# Matching a wanted band gap among crystals that contain aluminium

Among 12 crystals that contain aluminium, we look for one whose band gap is 0.9 eV, give or take 0.1 eV, using HSE06@PBE in GPAW to calculate one candidate after another. All geometries had first been relaxed with PBE, a different method from the one used here. What is known in advance is the mean atomic mass of each candidate, given in the following table.

| candidate | mean atomic mass (u) |
|---|---|
| Al2GaAs2P (Imm2) | 51 |
| NbAlO4 (C2/m) | 31 |
| AlGaIn2AsP3 (R3m) | 62 |
| Al6GaInB4As12 (P1) | 54 |
| AlGa3P4 (Pmm2) | 45 |
| Al7As4P3 (C2) | 42 |
| Al3Ga5N8 (Cm) | 34 |
| AlInP2 (P-4m2) | 51 |
| Al7As6P (Imm2) | 48 |
| Al2BP3 (Pm) | 26 |
| AlB4Sb5 (Imm2) | 68 |
| GaAlSb2 (Cm) | 85 |

The search is guided by earlier results for crystals that contain aluminium, in which a higher mean atomic mass usually came with a smaller band gap.

For Al2BP3, the first candidate, the result is 1.6 eV. The result is too high. Aiming lower, we pick a candidate with a higher mean atomic mass, namely Al3Ga5N8 with 34 u, and obtain 3.8 eV. Here the rule of thumb fails: Al3Ga5N8 takes the result away from the target. Clearly the mean atomic mass is not the whole story, and the search goes on. Since the result is too high, the search turns to AlB4Sb5, whose mean atomic mass is higher at 68 u. Its result is 0.7 eV. A straight-line estimate from the last two runs calls for a mean atomic mass of around 66 u. Next comes AlGaIn2AsP3, the nearest remaining candidate at 62 u, which gives 0.9 eV. That is close enough to the target to end the search, after four runs, with this crystal.